Matching the mean nearest-neighbour distance of SiTe2 (CdI2 type) to a target value through the biaxial strain in the (0001) plane

Calculations with r2SCAN+rVV10 in VASP are used to find the biaxial strain in the (0001) plane at which SiTe2 (CdI2 type) has a mean nearest-neighbour distance of 2.746 Å, to within 0.002 Å. Calculations are available for -1.2, 0, +1.2 and +2.4 % only.

A first run at +1.2 % gives 2.732 Å.

The result is too low, and stretching a crystal usually moves its atoms apart. The next setting is therefore +2.4 %, for which 2.746 Å is obtained.

This is within the tolerance, and the search is ended.